Identifying a crystal with the target refractive index at 589 nm among crystals that contain indium

Which of 9 crystals that contain indium has a refractive index at 589 nm of 3.184 within 0.090? The refractive index at 589 nm is calculated with r2SCAN in VASP 6.6.1, one candidate at a time.

Values of minimum direct gap for all candidates, taken from earlier calculations, are as follows.

| candidate | structure | minimum direct gap (eV) |
|---|---|---|
| In2Te3 | I4_1md | 1.67 |
| Ba3In2O6 | I4/mmm | 1.93 |
| In3Os | P4_2/mnm | 0.88 |
| ScInC3N6 | Cm | 2.33 |
| In3Fe | P4_2/mnm | 0.59 |
| TaNbIn2O8 | P2 | 4.06 |
| Sc2In2As3F3 | C2 | 0.59 |
| In2S3 | Cc | 2.11 |
| TaInSn2O6 | Fm-3m | 2.30 |

Earlier results for crystals that contain indium show that those with a larger minimum direct gap mostly have a lower refractive index at 589 nm, which guides the choice. TaInSn2O6 comes first and gives 2.856. Being too low, the result calls for a smaller minimum direct gap. Ba3In2O6, with 1.93 eV, gives 2.375. Ba3In2O6 moved away from the target despite the rule of thumb, showing that the minimum direct gap does not decide alone. The search continues. Since the result is too low, we turn to a smaller minimum direct gap and take In3Os (0.88 eV). It gives 4.624. From the last two results, a straight line suggests a minimum direct gap of about 1.55 eV. In2Te3, with 1.67 eV, is nearest among the rest and gives 3.140. The search therefore ends here, with this crystal as the one sought.